**Finding the biaxial strain in the (001) plane that gives CaCl2 (fluorite) a target minimum optical phonon frequency**

Runs with PBEsol in Quantum ESPRESSO are used to find the biaxial strain in the (001) plane at which the minimum optical phonon frequency of CaCl2 (fluorite) equals 159.0 cm⁻¹ within 1.0 cm⁻¹. Calculations are available only at the following settings: 0, +1, +2 and +3 %.

We start at +2 % and obtain 142.6 cm⁻¹. The value is below the target, but the direction is not yet known, so we try +1 %. This gives 151.1 cm⁻¹. The last two runs, joined by a straight line, point to about +0.1 %. The run at 0 %, the nearest setting, gives 159.1 cm⁻¹. With this value inside the tolerance, no further runs are needed.